Candidates with a given ionisation energy from sheets that contain sulfur

Using HSE06@PBE in GPAW, the ionisation energy is calculated candidate by candidate until one of the 9 sheets that contain sulfur comes within 0.1 eV of 6.6 eV. Before these calculations, the crystal structures had been relaxed with r2SCAN+D3(BJ).

Each candidate's band gap comes from earlier calculations and is shown in the following table.

| candidate | form | band gap (eV) |
|---|---|---|
| ZrHfSe3S | 3 layers | 1.311 |
| Bi2Te2S | parallel, Te over Te | 1.211 |
| HfSeS | 5 layers | 1.409 |
| Zr3Se2S4 | 2 layers | 1.831 |
| HfSn2S6 | 2 layers | 1.879 |
| HfS2 | single layer | 2.231 |
| WMoSe2S2 | 5 layers | 1.416 |
| GeSnS4 | 3 layers | 2.167 |
| MoSeS | 4 layers | 1.487 |

Guided by earlier results for sheets that contain sulfur, the search assumes that a larger band gap mostly means a higher ionisation energy.

For HfS2, the first candidate, the result is 6.9 eV. Since the value is above the target, a candidate with a smaller band gap is chosen: GeSnS4, at 2.167 eV. Its result is 6.5 eV. Here the search is complete. This is the crystal that matches 6.6 eV.